**Search over biaxial strain in the (001) plane for a target minimum direct gap in CuAg2C3S3N3 (Cm)**

Using VASP with PBEsol, we look for the biaxial strain in the (001) plane at which the minimum direct gap of CuAg2C3S3N3 (Cm) comes to 2.303 eV, to within 0.020 eV. Sampling is restricted to 0, +1.2, +2.4 and +3.6 %, with nothing in between.

At 0 %, the first run gives 2.355 eV. Too high: that was the outcome of the first run, made at the end of the available range. With the search now confined to one side, +1.2 % is tried next and gives 2.268 eV. Neither 0 % nor +1.2 % hits the target of 2.303 eV within the tolerance, although the two neighbouring settings bracket it. With 2.268 eV, +1.2 % comes closest. On a straight line between their results, the target falls at about +0.7 %.